What we set out to find was the number of layers that brought the band gap of WS2 (P6_3/mmc) to 1.550 eV within 0.040 eV, using r2SCAN calculations in VASP 6.6.1. Before any of this, the crystal structures had been relaxed with r2SCAN+rVV10. Only the settings 1, 2, 3 and 5 layers are admissible for the calculations.

The first run, at 1 layer, gave 1.965 eV.

That first run, at the outermost setting, gave a value that was too high. Nothing lay past it, so we went the other way to 2 layers, and the result was 1.566 eV.

That landed within the tolerance, which ended the search.